Which of 11 films with (11-20) faces that contain tellurium has a band gap of 1.5 eV, within 0.1 eV? I calculate the band gap with r2SCAN in the unnamed plane-wave code, one candidate at a time.

From earlier calculations I already know the mean nearest-neighbour distance of each candidate:

```
candidate           crystal structure   film  mean nearest-neighbour distance (Å)
Cd2TeSe(11-20)                   P3m1  9.1 Å                               2.6565
Sc6TeO12(11-20)                   R-3  9.2 Å                               1.9636
ZnBe3Te2S2(11-20)                 R3m  3.8 Å                               2.1667
Zn2Cd3Te3S2(11-20)                R3m  6.4 Å                               2.5279
MgTe(11-20)                 NiAs type  6.3 Å                               2.8024
ZnTe(11-20)                    P6_422  7.1 Å                               2.6047
MgZnHgTe3(11-20)                 P3m1  9.0 Å                               2.6852
Cd4TeS3(11-20)                   R-3m  7.8 Å                               2.5854
Cd5TeSeS3(11-20)                  R3m  6.4 Å                               2.5427
Hg5Te2S3(11-20)                   R3m  6.6 Å                               2.5650
Zn4HgTe2Se3(11-20)                R3m  4.2 Å                               2.4562
```

Earlier results for films with (11-20) faces that contain tellurium show that those with a larger mean nearest-neighbour distance mostly have a smaller band gap. I use this to guide my choice.

The first candidate is Zn2Cd3Te3S2(11-20). Its band gap comes out as 2.1 eV. Too high, so the next candidate should have a larger mean nearest-neighbour distance. I pick MgZnHgTe3(11-20), with 2.6852 Å, which gives 1.8 eV. To bring the value down, I go to a crystal with a larger mean nearest-neighbour distance: MgTe(11-20) (2.8024 Å). It gives 1.5 eV. This crystal meets the requirement, so no further candidates need to be checked.